We want to find the biaxial strain in the (10-10) plane at which V10Si3Sn3 (P-62m) has a density of 6.86 g/cm³, to within 0.02 g/cm³, using PBEsol in VASP. The calculations can only be carried out at -3.6, -2.4, -1.2 and 0 %, so the answer has to come from among these settings.

At 0 %, the first calculation yields 6.71 g/cm³.

Our current value is too low. Physics points the way here: stretching a crystal usually lowers its density. Following that, we moved to -1.2 % and obtained 6.81 g/cm³.

The change was in the right direction but not large enough, so the next run at -2.4 % goes further and gives 6.90 g/cm³.

The target of 6.86 g/cm³ lies between the results for -2.4 % and -1.2 %, two neighbouring settings, and neither is close enough to count. The search therefore ends with -2.4 % as the closest setting, at 6.90 g/cm³. Linear interpolation between the two results suggests the target would be reached at about -1.9 %.